Which of the crystals that contain titanium meets a target formation energy

Which of 9 crystals that contain titanium has a formation energy of -1.7577 eV/atom, within 0.0400 eV/atom? The formation energy is calculated with PET-OMAD-S in UPET, one candidate at a time. For every candidate, earlier calculations provide the mean nearest-neighbour distance, listed below.

| candidate | mean nearest-neighbour distance (Å) |
|---|---|
| ZrHfTi2Nb2N6 (C2) | 2.1484 |
| Ti10SiGe5 (Amm2) | 2.5570 |
| Zr2TiC3 (Immm) | 2.2466 |
| Ti7MoN8 (P2/m) | 2.0921 |
| Ti5Se3S (Cm) | 2.5008 |
| TiTaSi2Ge2 (F222) | 2.5686 |
| Hf2TiIrSi4 (Pm) | 2.5034 |
| Zr2HfTiN4 (Imma) | 2.2206 |
| ZrTi2NbSi8 (Pm) | 2.5064 |

The choice is guided by a trend seen earlier for crystals that contain titanium: those with a larger mean nearest-neighbour distance tend to have a higher formation energy. The first candidate is Ti5Se3S, with a formation energy of -1.2156 eV/atom. Above target. Next is Zr2TiC3, chosen for its smaller mean nearest-neighbour distance (2.2466 Å), and it gives -0.8710 eV/atom. Against the rule of thumb, Zr2TiC3 took the result further from the target. Clearly mean nearest-neighbour distance is not the whole story, and we continue. A smaller mean nearest-neighbour distance is called for, as the last value was too high. For Ti7MoN8, with a mean nearest-neighbour distance of 2.0921 Å, the calculation gives -1.7571 eV/atom. This is the crystal we were looking for, found after three runs.